Effect of strain along [11-20] under uniaxial stress on the volume per atom of Si2GeC (R3m)

At what strain along [11-20] under uniaxial stress does the volume per atom of Si2GeC (R3m) come to 15.266 Å³, within 0.010 Å³? Calculations with PBE in VASP answer this. The runs are restricted to -0.75, 0, +0.75 and +1.5 %.

At +0.75 % the result is 15.433 Å³. It is known that stretching a crystal usually gives it more volume. As the value obtained so far is too high, −0.75 % is chosen next and yields 15.262 Å³. The target of 15.266 Å³ is thus met within the tolerance. The exact target of 15.266 Å³ corresponds, by interpolation, to about −0.715 %.